The question is at which pressure the mean nearest-neighbour distance of GaInCu2S4 (I-42m) reaches 2.251 Å, within 0.003 Å. I answered it with PET-OMAD-S calculations in UPET. We can run the calculations at 0, 1.5, 3, 4.5 and 6 GPa and at no other setting.

I started at 0 GPa, which gives 2.303 Å.
So far the value is too high. The next setting follows from the fact that pressure usually brings the atoms closer together, which points to 1.5 GPa. Its result is 2.288 Å.
The straight line through the two most recent points crosses the target at about 5.2 GPa. Running at 4.5 GPa, the nearest option, gives 2.263 Å.
From the last two runs, a linear estimate lands at about 5.9 GPa. At 6 GPa, the closest setting available, the result is 2.252 Å.
With this result inside the tolerance, the search is complete after four runs.